Finding a crystal with a given band gap among crystals of space group P2_1/c that contain carbon

There are 12 crystals of space group P2_1/c that contain carbon to choose from. The aim is a band gap of 3.14 eV, within 0.10 eV. Candidates are calculated one after the other with rVV10 in the unnamed code. We begin with known results. Earlier calculations provide the formation energy of each candidate, as listed below.

| candidate | formation energy (eV/atom) |
|---|---|
| CaH6C2 | -0.255 |
| HCCl2 | -0.345 |
| H3CI | -0.218 |
| H3SeC4 | 0.077 |
| C5Cl4 | -0.115 |
| H3CF | -0.622 |
| ZnH10C10N2F4 | -0.571 |
| ZnH10C10I4N2 | -0.260 |
| H3CBr | -0.268 |
| H3CCl | -0.328 |
| CdH6C2 | -0.053 |
| H2C4NO | -0.195 |

Among crystals of space group P2_1/c that contain carbon, a higher formation energy mostly goes with a smaller band gap. We use this to guide the search. First, HCCl2 is calculated. Its band gap is 4.81 eV. Too high. We move to a higher formation energy and select C5Cl4, with -0.115 eV/atom. There the value is 2.07 eV. A linear estimate from the last two results points to a formation energy near -0.205 eV/atom. The closest candidate left is H2C4NO, with -0.195 eV/atom. Its value is 2.98 eV. A straight line through the two latest results suggests a formation energy of about -0.209 eV/atom. Since H3CI lies nearest, at -0.218 eV/atom, it is calculated next. The value is 3.10 eV. This is the crystal we were looking for.